Among 11 sheets that contain tellurium, one is sought whose minimum direct gap lies within 0.030 eV of 0.561 eV. Candidates are calculated one after the other, using LDA in CP2K 2026.2. For each candidate, the mean nearest-neighbour distance is known from earlier calculations. The values follow.

<table>
<tr><th>candidate</th><th>form</th><th>mean nearest-neighbour distance (Å)</th></tr>
<tr><td>As2Te2S</td><td>2 layers</td><td>2.7256</td></tr>
<tr><td>BiSbTe2S</td><td>2 layers</td><td>2.9189</td></tr>
<tr><td>SnSb2Te2Se2</td><td>single layer</td><td>2.9011</td></tr>
<tr><td>In2TeSe</td><td>3 layers</td><td>2.7174</td></tr>
<tr><td>ScAsTeSe2</td><td>single layer</td><td>2.6904</td></tr>
<tr><td>Al4TeSeS2</td><td>single layer</td><td>2.3587</td></tr>
<tr><td>InTe</td><td>parallel, Te over In</td><td>2.7836</td></tr>
<tr><td>Sc2Bi2Te5Se</td><td>single layer</td><td>2.8425</td></tr>
<tr><td>Bi2Te3</td><td>2 layers</td><td>3.0762</td></tr>
<tr><td>Mo2Te3Se</td><td>2 layers</td><td>2.6108</td></tr>
<tr><td>BiSbTeSe2</td><td>parallel, Se over Te</td><td>2.8873</td></tr>
</table>

Within sheets that contain tellurium, the minimum direct gap is mostly smaller where the mean nearest-neighbour distance is larger. Earlier results show this trend. It guides which candidate comes next.

The first run is for As2Te2S. Its minimum direct gap is 0.916 eV. Too high. BiSbTe2S is chosen next for its larger mean nearest-neighbour distance of 2.9189 Å. The result is 0.404 eV. By a straight line through the last two results, the target lies at a mean nearest-neighbour distance of about 2.8596 Å. Among those not yet calculated, Sc2Bi2Te5Se is closest, with 2.8425 Å. Its result is 1.034 eV. The last two points, joined by a straight line, reach the target near a mean nearest-neighbour distance of 2.8999 Å. SnSb2Te2Se2 is the nearest candidate left (2.9011 Å). It gives 0.520 eV. A straight line through the last two results puts the target at a mean nearest-neighbour distance of about 2.8964 Å. Of the candidates left, BiSbTeSe2 comes nearest, with 2.8873 Å. It gives 0.542 eV. That is close enough to 0.561 eV. This crystal is the one looked for.